This section looks for a formation energy of -2.2562 eV/atom, within 0.1000 eV/atom, among 9 crystals of space group P2/c. We compute the formation energy of each candidate separately, with PBEsol in the unnamed code. The table below gives the volume per atom of every candidate. These values come from earlier calculations.

| candidate | volume per atom (Å³) |
|---|---|
| MgWO4 | 10.94 |
| InAg2Sn | 20.62 |
| NiWSe4 | 18.46 |
| NiWO4 | 10.39 |
| MnWO4 | 11.19 |
| YNbO4 | 12.02 |
| NiWS4 | 15.80 |
| TaBiO4 | 13.18 |
| ZrTiO4 | 12.74 |

Earlier results for crystals of space group P2/c show that those with a larger volume per atom mostly have a higher formation energy. This guides the choice of candidate.

1. MgWO4 is calculated first. It gives -2.4962 eV/atom.
2. The result is too low. We turn to a larger volume per atom and choose YNbO4 (12.02 Å³). It yields -3.2504 eV/atom.
3. YNbO4 does not follow the rule of thumb. Its result is further from the target. Other factors besides the volume per atom must matter. We go on. Since the result is too low, NiWS4 comes next. Its volume per atom of 15.80 Å³ is larger. The calculation gives -0.4310 eV/atom.
4. By a straight line through the last two results, the target needs a volume per atom of about 13.35 Å³. We pick TaBiO4, whose volume per atom of 13.18 Å³ is closest. It gives -2.2741 eV/atom.

This crystal meets the target of -2.2562 eV/atom. No more candidates need testing.